We are looking for a crystal among 9 crystals that contain tungsten whose formation energy is -2.42 eV/atom, to within 0.09 eV/atom. Each candidate is calculated with PBEsol in GPAW, one after the other.

The candidates and their known mean atomic mass are listed in the table.

| candidate | structure | mean atomic mass (u) |
|---|---|---|
| Ru2WN3 | P-6m2 | 71.33 |
| WMoO6 | Fm-3m | 46.97 |
| Nb2VWO8 | Cmm2 | 45.72 |
| Ti3W | Fm-3m | 81.86 |
| AlWN2 | R-3m | 59.71 |
| Co3W3Si2GeSn | Pm | 97.58 |
| MnWSn | P6_3/mmc | 119.16 |
| NbAl6W | P4/mmm | 54.83 |
| TiWN2 | P4/mmm | 64.93 |

Among crystals that contain tungsten, a higher mean atomic mass has mostly gone together with a higher formation energy in earlier results. That trend helps decide which candidate to try next. A first run for NbAl6W yields -0.26 eV/atom. The target lies lower, so we went to a crystal with a lower mean atomic mass: Nb2VWO8, at 45.72 u, which gives -2.44 eV/atom. That matches the target of -2.42 eV/atom within the tolerance, and the search ends after two runs.